Using PBE in VASP, we search for the share of Au replaced by Pt that brings the bulk modulus of Au (fcc) to 152.15 GPa, accepting any result within 4.00 GPa. We can run the calculation at 0, 25, 50, 75 and 100 %, but not at settings between these values.

Our first calculation was done at 0 %. It gives 140.40 GPa. The first run already used the setting at the end of the range, and its value came out too low. Only settings on one side remain, so the next run used 25 %, which gave 162.00 GPa. The search ends without a match. The target, 152.15 GPa, falls between the results for the neighbouring settings 0 % and 25 %, and both lie outside the tolerance. We report 25 %, with 162.00 GPa, as the closest. A linear interpolation suggests the target would be reached at about 14 %.